Among 17 films that contain phosphorus, the search is for a crystal with an electron affinity of 2.399 eV, allowing 0.080 eV. Each candidate's electron affinity is computed in turn with HSE06@PBE in GPAW. Relaxation of the crystal structures preceded these calculations and was carried out with PBEsol. Each candidate's band gap is known from earlier work of this kind and is shown in the following table.

```
candidate,crystal structure,film,band gap (eV)
Al2GaP3(100),Imm2,3.9 Å,3.0
BP(10-10),wurtzite,13.8 Å,1.2
Al2GaInP4(11-20),P3m1,3.9 Å,2.8
GaAlP2(100),Pmn2_1,7.7 Å,2.6
Ga2InAs2P(100),I-4m2,8.1 Å,1.5
LuPO4(110),I4_1/amd,9.6 Å,6.5
AlInP2(11-20),R3m,8.0 Å,2.1
Al2SbP(11-20),P3m1,4.1 Å,2.3
AlGa2P3(11-20),P3m1,3.9 Å,2.7
Al3In2P5(100),Imm2,4.0 Å,2.8
Ga3As2P(010),Imm2,11.8 Å,1.6
AlBPN(11-20),R3m,4.7 Å,1.4
Al3Sb2P(100),Imm2,6.3 Å,0.6
Al2InAs2P(010),Cm,6.1 Å,1.0
In2SbP(110),–,"8 Å, Sb at the surface",1.0
Li3AgPCl(11-20),R3m,14.2 Å,2.3
Zn2PI(11-20),P3m1,6.1 Å,2.9
```

The choice of candidates is guided by a trend seen in earlier results for films that contain phosphorus, in which a larger band gap is mostly accompanied by a smaller electron affinity.

1. The search starts with Ga3As2P(010), which gives 3.791 eV.
2. The last result lies above the target, which points to a crystal with a larger band gap. Al2GaP3(100), at 3.0 eV, produces 3.403 eV.
3. Too high, then. Moving to a larger band gap leads to LuPO4(110) (6.5 eV), for which the calculation returns 2.367 eV.

This is the crystal the search was meant to find, and it took three runs to reach it.